### Finding the biaxial strain in the (010) plane that gives TaNbAsP (Imm2) the wanted in-plane stress

This part concerns TaNbAsP (Imm2). Using PBEsol calculations in VASP, I search for the biaxial strain in the (010) plane at which its in-plane stress is 3.5 GPa, give or take 0.8 GPa. My runs are restricted to -3, -1.5, +1.5 and +3 %.

I started at +3 %, which gives 7.7 GPa.

The value so far was too high. Since more stretching needs more tensile stress, I moved to +1.5 %, on the side this points to, and obtained 4.0 GPa.

This result lies within the tolerance, and I ended the search at this point.